We want the biaxial strain in the (001) plane at which WO3 (ReO3 type) has a volume per atom of 14.5 Å³, to within 0.1 Å³. The runs below use PBEsol in GPAW 26.7.0. Keep in mind that the calculations are available at 0, +1, +2 and +3 % and at no other settings.

A first calculation at 0 % returns 13.7 Å³.

The current value is too low, and stretching a crystal usually gives it more volume. This points to +2 % as the next setting. The run gives 14.2 Å³.

The last two runs suggest, by a straight line, a setting of about +3.2 %. At +3 %, the closest available, the result is 14.5 Å³.

This is acceptably close to the target of 14.5 Å³, so the search is complete.

The following table gives each run in turn, in the same order as they were made.

| strain (%) | volume per atom (Å³) |
|---|---|
| 0 | 13.7 |
| 2 | 14.2 |
| 3 | 14.5 |